Selecting from crystals that contain germanium by band gap

The goal is a band gap of 0.5 eV, within 0.1 eV. We test 14 crystals that contain germanium one by one, using TM in VASP 6.6.1. The volume per atom of the candidates, from earlier calculations, is listed below.

```
candidate         structure  volume per atom (Å³)
In2Ge2O7               C2/m                 13.09
TaSiGe                 F222                 15.07
SiGe2SnO8              Immm                  9.80
W6Si2Ge               P-62m                 14.79
ZnGeAs2               I-42d                 22.22
GeSnO3     cubic perovskite                 13.05
SiGe3                  P3m1                 21.54
TiGeO3     cubic perovskite                 11.56
SiGe            zinc blende                 21.02
Ge3C                   P3m1                 16.84
GeO2                   Pbcn                  9.27
Ge3PbTe4              Pm-3m                 27.96
GeSiO3     cubic perovskite                  9.16
ZrGeO3     cubic perovskite                 13.89
```

Earlier results for crystals that contain germanium show that a larger volume per atom mostly goes with a smaller band gap. This guides the choice.

1. For SiGe3, the first candidate, the band gap is 0.2 eV.
2. Below the target, the search moves to a smaller volume per atom and takes SiGe (21.02 Å³). This gives 0.5 eV.

This crystal matches the target of 0.5 eV. No further candidates are needed.